For 10 crystals that contain titanium, the question is which one has a Young's modulus of 196.22 GPa, give or take 10.00 GPa. The Young's modulus of each candidate is calculated in turn with PET-MAD-S 1.6 in UPET 0.3.1. From earlier calculations, the candidates have the following values of the mean nearest-neighbour distance.

```
candidate,structure,mean nearest-neighbour distance (Å)
Ti2W3,C2/m,2.724
ZrTi2N3,P2/m,2.162
TiWBC,R3m,2.191
ZrHf2TiCu4Si8,I4mm,2.508
TiWGeC,R3m,2.265
Ti3V2CN4,R3m,2.080
Ti4PdPt3Sn4,P-43m,2.668
HfTiN2,P4/mmm,2.204
Ti2Ta2VC5,R-3m,2.168
TiZnBr6,R-3,2.534
```

Earlier results for crystals that contain titanium show that those with a larger mean nearest-neighbour distance mostly have a lower Young's modulus. This guides the choice of candidates.

The first candidate is TiZnBr6, and its Young's modulus comes out as 38.33 GPa. Too low. The search turns to TiWGeC, whose mean nearest-neighbour distance of 2.265 Å is smaller, and finds 199.52 GPa. Here the search is complete. This is the crystal that matches 196.22 GPa.